### Search for the biaxial strain in the (001) plane that sets the strain normal to the plane of InAlN2 (Pmn2_1)

The aim is to find the biaxial strain in the (001) plane at which InAlN2 (Pmn2_1) has a strain normal to the plane of −1.3 %, within 0.2 %. The strain normal to the plane is calculated with PET-MAD-S 1.6 in UPET. The available settings are limited to -3, -1.5, +1.5 and +3 %.

At −3 %, the first run yields 2.2 %. So far the value is too high. The next setting, −1.5 %, is chosen on the side indicated by the fact that a crystal that is stretched in a plane usually gets thinner across it, and it gives 1.1 %. Drawing a straight line through the last two results gives about +1.8 % for the target. We use +1.5 %, the nearest available setting, and obtain −1.2 %. The target value −1.3 % is reached within the tolerance, which ends the search.